Among 8 films with (001) faces, the aim was to find one with an electron affinity of 3.87 eV within 0.07 eV. The electron affinity was calculated for one candidate at a time with PBE in VASP 6.6.1.

For each candidate, the band gap was already available from earlier calculations and is listed here.

| candidate | crystal structure | film | band gap (eV) |
|---|---|---|---|
| AlN(001) | rock salt | 8.1 Å | 3.281 |
| LaNbO4(001) | I4_1/a | 11.7 Å | 3.899 |
| Sn(001) | diamond | 6.6 Å, H-capped | 0.979 |
| LuTaO4(001) | P2/c | 7.9 Å | 3.194 |
| TiNbO4(001) | P2_1/c | 5.1 Å | 0.148 |
| Na2SO4(001) | Fddd | 15.6 Å | 4.715 |
| PbS(001) | rock salt | 5.9 Å | 1.648 |
| Ta3N5(001) | Cmcm | 10.3 Å | 1.220 |

Candidates were selected using the trend found earlier for films with (001) faces: a larger band gap mostly came with a smaller electron affinity. The initial candidate, TiNbO4(001), gave an electron affinity of 4.26 eV. The result was too high, so a crystal with a larger band gap was chosen next: Sn(001), with a band gap of 0.979 eV. It gave 4.09 eV. A linear estimate from the two most recent results put the target near a band gap of 2.054 eV. The closest remaining candidate was PbS(001), with 1.648 eV, which yielded 2.82 eV. According to a linear estimate, the target corresponded to a band gap of about 1.095 eV. The next candidate was Ta3N5(001) (1.220 eV), which gave 3.59 eV. The search ended without a match. From the results obtained and the rule that guided the search, the band gap of the wanted crystal was expected to lie between 0.979 eV and 1.220 eV, but none of the untried candidates fell in that range. The closest result was that of Sn(001), at 4.09 eV.